The aim of this series of runs is to find the biaxial strain in the (001) plane at which the density of AlB2PN2 (I-4m2) reaches 3.170 g/cm³, within 0.010 g/cm³. Each run is an LDA calculation in SIESTA. Because runs are possible only at -2.4, -1.2, 0, +1.2 and +2.4 %, any setting outside this list lies beyond what the data set can address.

The search begins at 0 %, where the result is 3.264 g/cm³. The value so far was too high, and since stretching a crystal usually lowers its density, the search moved to +2.4 %, which gave 3.165 g/cm³. The result falls within the tolerance around the target 3.170 g/cm³, which ended the search after two runs. Between the runs, exactly 3.170 g/cm³ would correspond to about +2.28 %, as estimated by interpolation.